The target is a mean nearest-neighbour distance of 2.35 Å for Si (P6_3/mmc), within 0.01 Å, and the setting to be found is the pressure. All runs use PBEsol in GPAW 26.7.0. Runs are possible at 0, 2, 4 and 8 GPa and at no other setting.

We start at 8 GPa, which gives 2.29 Å. With the result too low, the choice of the next setting follows from the fact that pressure usually brings the atoms closer together. Running 2 GPa gives 2.33 Å.

From the last two runs, a linear estimate places the target near -1.0 GPa. The run at 0 GPa, the nearest available setting, gives 2.35 Å. That is within the accepted range of the target, so the search finishes here.